Searching among crystals that contain nitrogen for a chosen density

Which of 12 crystals that contain nitrogen reaches a density of 7.0 g/cm³, within 0.2 g/cm³? We compute candidates one by one using PBEsol in VASP. Each candidate comes with a known mean atomic mass, as follows:

```
candidate           mean atomic mass (u)
Ti3V2CN4 (R3m)                        31
B4AsPN2 (P1)                          22
Al2Ga2InN5 (R3m)                      38
Ta3Nb3C2N4 (P-3m1)                    75
ZrNb2N3 (P4/mmm)                      53
ZrHfTiN3 (Imm2)                       60
Zr8SiCN6 (C2/m)                       53
B3Sb2N5 (R3m)                         35
Ge3Sn3N8 (P-6)                        49
HfSi5N8 (I-4)                         31
In2PN (P4/mmm)                        69
Sc3AlN4 (Amm2)                        27
```

Among crystals that contain nitrogen, a higher mean atomic mass mostly goes with a higher density, according to earlier results. The search uses this to pick candidates.

Starting candidate B4AsPN2. Result: 3.6 g/cm³.

Since the value is too low, we try Ge3Sn3N8, which has a higher mean atomic mass (49 u). Result: 5.7 g/cm³.

The linear estimate from the last two results points to a mean atomic mass near 66 u. The closest remaining candidate is In2PN, at 69 u. Result: 6.8 g/cm³.

That settles it. This crystal is the one sought, found after three runs.